**The band gap of SrHfO3 (cubic perovskite) as a function of the pressure**

To determine the pressure at which SrHfO3 (cubic perovskite) attains a band gap of 4.406 eV, within 0.005 eV, a series of rSCAN calculations was carried out in VASP 6.6.1. Only the settings 0, 3, 6 and 9 GPa can be examined, as the runs are restricted to these values.

The search begins at 0 GPa, where the value is 4.342 eV.

With the first run placed at one end of the range of settings and its result too low, the remaining candidates all lay on one side, and the following run, at 6 GPa, gave 4.406 eV. This is close enough to the target of 4.406 eV, and the search ended after two runs.